Which of 10 crystals that contain gallium has a band gap of 0.720 eV, within 0.100 eV? To answer this, the band gap is calculated for one candidate at a time with PBE in VASP. Before these calculations, the crystal structures were relaxed with PBEsol.

The mean atomic mass of each candidate is already known and is listed below.

\begin{tabular}{lr}
\hline
candidate & mean atomic mass (u) \\
\hline
MnGaCo2 (Heusler) & 61 \\
Al2GaInO6 (P-3m1) & 33 \\
GaIn4Sb2As3 (Cm) & 100 \\
AlGaIn2O6 (R3) & 42 \\
GaBP2 (P3m1) & 36 \\
Ti2Ga (P6\_3/mmc) & 55 \\
ScAl2Ga3N6 (P31m) & 33 \\
Ga13Fe (C2/m) & 69 \\
GaInAs2 (P3m1) & 84 \\
GaIn2BN4 (Pm) & 46 \\
\hline
\end{tabular}

Earlier results for crystals that contain gallium show that those with a higher mean atomic mass mostly have a smaller band gap. This trend, which holds for crystals that contain gallium, guides the choice of candidates. The search starts with Ti2Ga, which gives 0.000 eV. That falls short, so the next candidate is AlGaIn2O6, with a lower mean atomic mass of 42 u. The calculation gives 2.142 eV. On a straight line through the two latest results, the target corresponds to a mean atomic mass of about 51 u. Among the remaining candidates GaIn2BN4 is nearest, with 46 u. Its value is 0.758 eV. This is the crystal sought, as its value is close enough to 0.720 eV.